At which biaxial strain in the (001) plane does the density of LaAlSi (I4_1md) reach 5.10 g/cm³, within 0.02 g/cm³? LDA calculations in GPAW answer this. Calculations are available only at -2.4, -1.2, 0, +1.2 and +2.4 %.

At 0 %, the starting point, the result is 4.93 g/cm³. The current result is too low, and stretching a crystal usually lowers its density. The search therefore moves to -1.2 %. This gives 5.01 g/cm³. Drawing a straight line through the last two runs puts the target near -2.5 %. The closest available setting is -2.4 %, which gives 5.10 g/cm³. The result meets the target of 5.10 g/cm³ within the tolerance. The search is complete.